# Strain along [001] under uniaxial stress as a handle on the mean nearest-neighbour distance of MgZnO2 (Pmmn)

I looked for the strain along [001] under uniaxial stress that brings the mean nearest-neighbour distance of MgZnO2 (Pmmn) to 2.111 Å, within 0.001 Å, using PET-OMAD-S in UPET 0.3.1. The calculations can only be done at 0, +1.2, +2.4 and +3.6 %. Any answer has to come from that set.

First run: +2.4 %, giving 2.098 Å. Too low. With only one point it isn't clear which way to move, so I tried +1.2 % next and got 2.108 Å. Right direction, not enough distance. Going further to 0 % gives 2.111 Å. 0 % does it, with 2.111 Å. The target of 2.111 Å was reached in three runs.